Question: which of 14 films that contain selenium has an ionisation energy of 5.672 eV, within 0.050 eV? We calculate the ionisation energy with r2SCAN+rVV10 in VASP, one candidate at a time. All structures were first relaxed with r2SCAN. The calculations here then started from them.

The table lists the band gap of every candidate, taken from earlier calculations.

| candidate | crystal structure | film | band gap (eV) |
|---|---|---|---|
| CdPbSeS(11-20) | P3m1 | 8.1 Å | 1.73 |
| Hg2TeSe(11-20) | R3m | 9.1 Å | 0.87 |
| Cd5TeSe2S2(100) | I-4m2 | 8.6 Å | 1.50 |
| Bi2SeO2(101) | I4/mmm | 7.4 Å | 2.18 |
| SnPb2Se3(100) | I4/mmm | 8.6 Å | 1.06 |
| Cd2TeSe(100) | Pmn2_1 | 8.9 Å | 1.77 |
| GeSnTeSe(11-20) | R3m | 8.4 Å | 0.93 |
| GeSnSeS(11-20) | R3m | 6.0 Å | 0.93 |
| PbSe(110) | rock salt | 11.0 Å | 0.26 |
| Mg2SeS(110) | P4/mmm | 8.0 Å | 2.93 |
| PdTeSe(11-20) | P3m1 | 3.9 Å | 0.68 |
| GeSb2Te2Se2(10-11) | R-3m | 10.6 Å | 0.20 |
| ThSeO(100) | P4/nmm | 4.0 Å | 3.20 |
| Sn4PbSe5(100) | I4/mmm | 8.5 Å | 0.96 |

Among films that contain selenium, a larger band gap has mostly gone with a higher ionisation energy in earlier results, so the search uses that.

Hg2TeSe(11-20) first. Its ionisation energy is 5.320 eV. The value falls short. A larger band gap should help, so Cd5TeSe2S2(100), at 1.50 eV. It gives 5.664 eV. That fits, so the search stops with this crystal after two runs.